### Target lattice parameter a for InSe (R3m): a scan over pressure

We seek the pressure for which the lattice parameter a of InSe (R3m) equals 3.9972 Å within 0.0080 Å. The calculations are done with rev-vdW-DF2 using Quantum ESPRESSO 7.5. The set of possible settings was limited to 0, 2, 4 and 6 GPa.

The starting point is 0 GPa. It gives 4.0567 Å. The value obtained so far is too high. Since pressure usually shortens the lattice parameters, the search moves to 4 GPa. This run gives 3.9396 Å. Fitting a straight line to the last two runs points to about 2.0 GPa. We take 2 GPa as the nearest option. The result is 3.9943 Å. The result falls within the tolerance. In total, the search took three runs.

All runs are collected in the following table. They appear in the order in which they were carried out.

| pressure (GPa) | a (Å) |
|---|---|
| 0 | 4.0567 |
| 4 | 3.9396 |
| 2 | 3.9943 |